Calculations with HSE06 in VASP are used to identify which of 13 crystals of three elements has a minimum direct gap of 0.924 eV, to within 0.100 eV. They are done one candidate at a time. Before the present calculations, all structures were relaxed with r2SCAN.

The mean atomic mass is already known for each candidate and is listed below.

```
candidate,mean atomic mass (u)
ScInN2 (P3m1),46.9
Li2GeSe3 (Imm2),53.9
Al3GaOs2 (C2),88.5
Mg2TaN3 (C2/m),45.3
CdSiAs2 (I-42d),72.6
InAlSb2 (R3m),96.3
AlIn2As3 (P3m1),80.2
MgZnS2 (R3m),38.5
LiMgSb (P6_3mc),51.0
BiPSe4 (Cmcm),92.6
HfTiO4 (Pmc2_1),48.4
B2PN (Pmn2_1),16.7
Pb2SeS (P4/nmm),131.4
```

Among crystals of three elements, a higher mean atomic mass has mostly been found together with a smaller minimum direct gap in earlier results. The search makes use of this. We begin with LiMgSb, which gives 2.008 eV. Too high. We move to a higher mean atomic mass and take AlIn2As3, whose mean atomic mass is 80.2 u. The result is 0.993 eV. The result falls within the tolerance, and the search among the crystals stops here after two runs.